## Selection of crystals that contain calcium by band gap

The search seeks, among 10 crystals that contain calcium, one with a band gap of 1.99 eV to within 0.09 eV, calculating each candidate in turn with r2SCAN in GPAW.

From earlier calculations, the candidates have the following formation energies.

\begin{tabular}{lr}
\hline
candidate & formation energy (eV/atom) \\
\hline
CaTiO3 (cubic perovskite) & -3.3605 \\
CaBAs (C2/m) & 0.1597 \\
Ca2Pb (antifluorite) & -0.7162 \\
Ba3CaRu2S9 (P-3m1) & -1.2478 \\
Ca3Te2Se (P-6m2) & -1.9469 \\
CaCuAs (P6\_3/mmc) & -0.9449 \\
Ca3SeS2 (P-6m2) & -2.3378 \\
CaSi2 (rutile) & 0.3360 \\
Ca3AsF3 (Pm-3m) & -2.7882 \\
CaAgP (P-62m) & -0.8697 \\
\hline
\end{tabular}

The choice is guided by earlier results for crystals that contain calcium, in which the band gap is mostly smaller where the formation energy is higher. CaTiO3 is taken first and gives 2.34 eV. To lower the result, Ca3AsF3, with a higher formation energy of -2.7882 eV/atom, is calculated next: 2.73 eV. Ca3AsF3 moves the result away from the target, so more than formation energy matters. To lower the result, Ca3SeS2, with a higher formation energy of -2.3378 eV/atom, is calculated next: 2.33 eV. The last two results, joined by a straight line, point to a formation energy near -1.9550 eV/atom. Among those left, Ca3Te2Se at -1.9469 eV/atom is closest, and it gives 2.03 eV. This crystal meets the criterion, and the search concludes after four runs.